Finding the pressure that gives LiBr (rock salt) a target density

Target: a density of 3.58 g/cm³ ± 0.01 g/cm³ for LiBr (rock salt). The setting varied is pressure, and each run is a PBE calculation in CP2K. The available settings are limited to 0, 0.5, 1 and 1.5 GPa.

Run 1 is at 0.5 GPa and gives 3.48 g/cm³.

It is known that pressure raises the density. As the value at this point was too low, 1.5 GPa was chosen next and returned 3.60 g/cm³.

With 0.5 GPa and 1.5 GPa on either side of the target, 1 GPa is chosen in between, yielding 3.55 g/cm³.

The search closes with no setting found. 1.5 GPa gives the closest result, 3.60 g/cm³, and is one of the two neighbouring settings 1 GPa and 1.5 GPa whose results bracket 3.58 g/cm³. Joining those results with a straight line gives about 1.30 GPa for the target.

Below is a complete list of the runs described in this section, in chronological order.

| pressure (GPa) | density (g/cm³) |
|---|---|
| 0.5 | 3.48 |
| 1.5 | 3.60 |
| 1 | 3.55 |